Target: an effective electron mass of 0.687 mₑ for Ca2ZnCl2O2 (I4/mmm), within 0.006 mₑ. Setting varied: pressure. Method: PBEsol+D3 in SIESTA 5.4.2. Values are available at 0, 5, 10 and 15 GPa. Other settings have no entries.

The first run, at 5 GPa, gives 0.706 mₑ.

This is too high. One run does not show which way to go, so a second run is made at 0 GPa. It gives 0.742 mₑ.

The result got worse, so the direction was wrong. We try 15 GPa instead and get 0.613 mₑ.

The target lies between the results at 5 GPa and 15 GPa. So the next run is at 10 GPa, between them. It gives 0.690 mₑ.

This is within the tolerance. The search ends here.